My goal was a band gap of 4.65 eV for CaZnCl4 (single layer), within 0.01 eV, by adjusting the biaxial strain in its plane. I did the calculations in GPAW 26.7.0 at the r2SCAN level. Before these calculations I had relaxed the crystal structures with PBE. Any run I do has to be at one of 0, +0.75, +1.5 and +3 %, as no other settings are possible.

My first run, at 0 %, gave 4.72 eV. The value from my first run was too high, and that run had used the last setting available in that direction. That left one side only, so I tried +1.5 % and got 4.58 eV. The last two runs, joined by a straight line, point to about +0.75 %. I went with +0.75 %, the closest I could do, which gave 4.65 eV. This is close enough to 4.65 eV, and the search ended with that run.

I have put all of these runs in a table below, in the order they were done.

| strain (%) | band gap (eV) |
|---|---|
| 0 | 4.72 |
| 1.5 | 4.58 |
| 0.75 | 4.65 |